## On the biaxial strain in the (001) plane required for a target mean nearest-neighbour distance in LiGa2AgS4 (I-42m)

Calculations with PET-OMat-S+D3(BJ) in UPET serve to establish the biaxial strain in the (001) plane at which LiGa2AgS4 (I-42m) attains a mean nearest-neighbour distance of 2.341 Å, within 0.001 Å. The available runs are restricted to the settings -1.2, 0, +1.2 and +2.4 %.

The initial run is made at -1.2 % and gives 2.326 Å. The last value was too low. Because stretching a crystal usually moves its atoms apart, the search continued at 0 %, where the value is 2.333 Å. From the last two runs, a linear estimate puts the target at approximately +1.4 %. The next run is therefore at +1.2 %, the nearest setting available, and gives 2.341 Å. The value is within the tolerance of the target, so the search stops here, after three runs in total.